Finding the right longitudinal speed of sound among crystals of space group I4/mmm

We look for a crystal with a longitudinal speed of sound of 4.67 km/s, within 0.10 km/s, among 9 crystals of space group I4/mmm, calculating one candidate after another with PBEsol in the unnamed code. The mean atomic mass of each candidate is already known, and is listed below.

```
candidate     mean atomic mass (u)
V2Ga                            57
Y3InN4                          55
Ba2Fe2Se2OF2                    66
Zr4CN3                          52
Nb2Mo3                          95
TiMo8                           91
Zr2HfN3                         67
AgRu3                          103
LuAu2                          190
```

Among crystals of space group I4/mmm, a higher mean atomic mass has usually gone together with a lower longitudinal speed of sound. That pattern steers the search.

We start with TiMo8, which gives 6.47 km/s.

That is too high, so the next candidate should have a higher mean atomic mass: AgRu3, with 103 u. It gives 6.08 km/s.

Too high, so we turn to a higher mean atomic mass, choosing LuAu2 (190 u), which gives 3.43 km/s.

Here the search runs out of candidates. The guiding rule and the figures gathered over three runs suggest that the crystal in question ought to have a mean atomic mass between 103 u and 190 u. None of the untried crystals falls within those bounds, however. The best result remains that of LuAu2, at 3.43 km/s.